Setting the pressure to reach a wanted change in volume per atom for MgF2 (rutile)

Let us find the pressure at which MgF2 (rutile) reaches a change in volume per atom of -6.5 %, to within 0.3 %. We try settings one at a time, calculating each with Quantum ESPRESSO 7.5 at the PBEsol level. The available settings are limited to 2.5, 5, 7.5 and 10 GPa.

Our first try is at 2.5 GPa, and it comes out at -2.4 %.

We began at one end of the range and got a value above the target. The search can only continue in one direction now. Trying 5 GPa gives -4.5 %.

The last two runs define a straight line that meets the target at around 7.4 GPa. At 7.5 GPa, the closest setting, we get -6.4 %.

We are within the tolerance now, and the search stops.